### Finding the share of Si replaced by Ge at which SiO2 (P4_12_12) reaches a target static permittivity

Target: a static permittivity of 4.0 ± 0.1 for SiO2 (P4_12_12). Runs with PBEsol in VASP vary the share of Si replaced by Ge until the target is met. Runs are possible only at 0, 25, 50, 75 and 100 %.

Starting at 50 %, the calculation returns 4.8. This exceeds the target, but one result cannot say which way to move. A second run at 100 % gives 5.7.

A straight line through the last two runs reaches the target near 6 %. The nearest available setting is 0 %, which gives 4.0. This meets the target of 4.0 within the tolerance, and the search stops.